# Finding a crystal with a chosen formation energy among crystals of space group I4_1md

The task is to pick, from 9 crystals of space group I4_1md, a crystal whose formation energy is -0.3925 eV/atom, give or take 0.0800 eV/atom. Each candidate is calculated in turn with PBEsol, using VASP.

Here are the candidates together with their mean nearest-neighbour distances, taken from earlier calculations.

| candidate | mean nearest-neighbour distance (Å) |
|---|---|
| TaWO4 | 1.990 |
| NbN | 2.205 |
| HfSiO4 | 1.808 |
| Fe3O4 | 1.874 |
| YAgSeO | 2.328 |
| TiMoN | 2.042 |
| ZrSiO4 | 1.806 |
| YRhAs | 2.604 |
| LaAlPb | 2.909 |

Earlier results for crystals of space group I4_1md show that those with a larger mean nearest-neighbour distance mostly have a higher formation energy as well. We can use this to guide our choice among the candidates.

To begin, we calculate TaWO4 and obtain a formation energy of -2.3382 eV/atom. Too low. So the next pick has a larger mean nearest-neighbour distance. LaAlPb, with 2.909 Å, gives -0.4024 eV/atom. This lies close enough to -0.3925 eV/atom, so the search ends with this crystal after two runs.